# Search over share of In replaced by Al for a given transverse speed of sound of InP (zinc blende)

Task: set the share of In replaced by Al so that the transverse speed of sound of InP (zinc blende) is 3.915 km/s, within 0.080 km/s. Method: GFN1-xTB. Program: tblite. Calculations can be done at 0, 50, 75 and 100 % and at no other setting.

Start at 50 %. The run gives 2.829 km/s. This is too low. The direction is not yet known, so a second run is made at 0 %. It gives 2.359 km/s. This moved away from the target. Going the other way, to 100 %, gives 3.964 km/s. This matches 3.915 km/s within the tolerance. The search stops after three runs.